The task is to find the share of Se replaced by S for which the lattice parameter c of Se (P3_221) equals 4.56 Å, allowing 0.04 Å. Runs are done with PBE+D3(BJ) in the unnamed plane-wave code. Calculations are limited to the settings 0, 33.3, 66.7, 83.3 and 100 %.

First run at 100 %: 4.43 Å. A value below the target at the end of the range leaves only one direction open. The run with 83.3 % comes next and gives 4.54 Å. Inside the tolerance, so search finished. Total: two runs.